My question here is simple: what pressure brings the volume per atom of Ca2NbSnO6 (I4/m) to 12.32 Å³, give or take 0.03 Å³? To find out, I ran r2SCAN calculations in VASP. The settings available to me were limited to 0, 2.5, 5 and 7.5 GPa.

I started at 0 GPa and got 12.72 Å³. So far the value was too high. It is well established that pressure lowers the volume per atom, so the next setting to try was 2.5 GPa, and it gave 12.52 Å³. The linear estimate from the last two runs is about 5.0 GPa. The nearest setting I can use is 5 GPa, which gives 12.33 Å³. This is within the tolerance, so the search is over.